I searched 11 crystals of space group C2/m for a maximum zone-centre phonon frequency without LO shift of 399.9 cm⁻¹ within 20.0 cm⁻¹. The maximum zone-centre phonon frequency without LO shift of each candidate was computed individually with PET-MAD-S 1.6 in UPET.

The following table gives the known mean atomic mass for every candidate.

```
candidate,mean atomic mass (u)
NbMo2Si6,50
Cd2Sb2O7,53
LaPb2PS6,78
PdPt4,177
Zn3CdF8,38
SnPb3Te4,156
Zr8CN7,52
CdSn5Se6,98
AlWS4,57
Al6CuRu2,48
NbWSi4,65
```

Earlier results show a tendency among crystals of space group C2/m: a higher mean atomic mass mostly goes with a lower maximum zone-centre phonon frequency without LO shift. This served as a guide for the choice.

1. A first calculation for Zn3CdF8 gave 510.3 cm⁻¹.
2. This is too high, so I turned to a crystal with a higher mean atomic mass: NbWSi4, whose mean atomic mass is 65 u. It gave 389.4 cm⁻¹.

This crystal is the one that was sought, and the search ended after two runs.